I looked for the biaxial strain in the (001) plane at which the maximum atomic spin moment of CoCu3 (Cmmm) reaches 1.50 μB, within 0.01 μB, by calculating it with PBEsol in CP2K. Only -1.5, 0, +1.5 and +3 % can be used as settings.

The first run, at 0 %, gives 1.45 μB. The result falls short of the target, but from one run I cannot tell whether to increase or decrease the setting. A second run at +1.5 % gives 1.50 μB. That is close enough to the target of 1.50 μB, and no further runs were needed.